The biaxial strain in the (11-20) plane at which the minimum direct gap of Mg3Zn4O7 (R3m) attains 1.017 eV, within 0.006 eV, was located by means of PBE calculations in VASP 6.6.1. Runs are available at -1, 0, +1 and +2 % and at no other settings.

The first run was performed at 0 % and gave 1.122 eV. The result lies above the target. To establish the trend, a second point was calculated at -1 %, giving 1.124 eV. This moved away from the target. We therefore turned to the opposite side and calculated at +1 %, obtaining 1.070 eV. Since the step did not go far enough, the next point was taken beyond it, at +2 %, giving 1.014 eV. With this value inside the tolerance, the search was concluded.